Setting the pressure to reach a chosen density in InN (wurtzite)

For InN (wurtzite), we search for the pressure that brings the density to 7.56 g/cm³. A result within 0.04 g/cm³ counts as a match. The method is PBEsol+D3(BJ), and the program is SIESTA. Only the following settings are possible for the runs: 0, 5, 10, 15 and 20 GPa.

The first run is at 10 GPa. It gives 7.36 g/cm³. The result was too low, so the setting had to change. From physics, pressure raises the density. This points to 20 GPa, which gave 7.73 g/cm³. A straight line through the last two runs reaches the target at about 15.4 GPa. The nearest setting we can use is 15 GPa. It gives 7.55 g/cm³. This result is within the tolerance. The search took three runs in total.